Selection of a crystal of prescribed elastic constant C44 from elemental crystals

Sequential MACE-MPA-0 calculations in MACE are used to identify, among 13 elemental crystals, a crystal with an elastic constant C44 of 139.4 GPa within 6.0 GPa. The mean nearest-neighbour distance of the candidates, known from previous calculations, is listed below.

| candidate | mean nearest-neighbour distance (Å) |
|---|---|
| Si (P6_3/mmc) | 2.37 |
| Mg (hcp) | 3.18 |
| Ru (hcp) | 2.67 |
| Ta (bcc) | 2.87 |
| Li (bcc) | 2.97 |
| Ca (fcc) | 3.92 |
| Ni (fcc) | 2.49 |
| Sc (bcc) | 3.17 |
| Ga (fcc) | 2.98 |
| Co (bcc) | 2.43 |
| Ag (fcc) | 2.94 |
| Bi (Pm-3m) | 3.27 |
| Ti (fcc) | 2.91 |

Candidates are ordered using a trend found earlier for elemental crystals, in which a larger mean nearest-neighbour distance mostly goes with a lower elastic constant C44. Starting with Li, the elastic constant C44 is 15.1 GPa. The result is too low. Next is a crystal with a smaller mean nearest-neighbour distance: Co, with 2.43 Å. It gives 162.8 GPa. A straight line through the last two results places the target at a mean nearest-neighbour distance of about 2.52 Å. The closest remaining candidate is Ni (2.49 Å), which gives 136.0 GPa. As this result lies within tolerance of the target value, this crystal is the one sought.